## A target minimum direct gap among crystals that contain palladium

The aim is to find, among 9 crystals that contain palladium, one with a minimum direct gap of 1.317 eV, within a tolerance of 0.040 eV. The calculations use PBE in GPAW and are done one candidate at a time. The atomic positions and cell shapes were taken from a prior relaxation with PBEsol.

The table below gives the mean atomic mass of every candidate, which is known beforehand.

```
candidate,structure,mean atomic mass (u)
Ag2PdBr4,P4/mmm,91.7
Rb4PdPtC4,C2/m,69.1
Cs2PdBr4,P4/mmm,98.8
TiPdSi,half-Heusler,60.8
Cs4NiPdAs4,C2/m,99.6
PdSeO4,C2/c,41.6
FePdAs2Se2,P2_1,78.3
K2PdBr4,P4/mmm,72.0
PdPtBr4,Pc,103.5
```

We rely on a trend seen in earlier results for crystals that contain palladium. Those with a higher mean atomic mass mostly have a smaller minimum direct gap.

Starting with PdPtBr4, we obtain 1.067 eV. Too low. Moving to a lower mean atomic mass, the search takes Ag2PdBr4, at 91.7 u, which returns 0.586 eV. With Ag2PdBr4 the value moved the wrong way, despite its mean atomic mass. Other factors matter too, and the search goes on. Since the value falls short of the target, TiPdSi was taken next because of its lower mean atomic mass of 60.8 u. The result is 1.544 eV. Drawing a straight line through the last two results, we expect the target near a mean atomic mass of 68.1 u. Rb4PdPtC4, with 69.1 u, is the nearest remaining candidate and gives 1.315 eV. This is the crystal we were looking for, and the search ends here.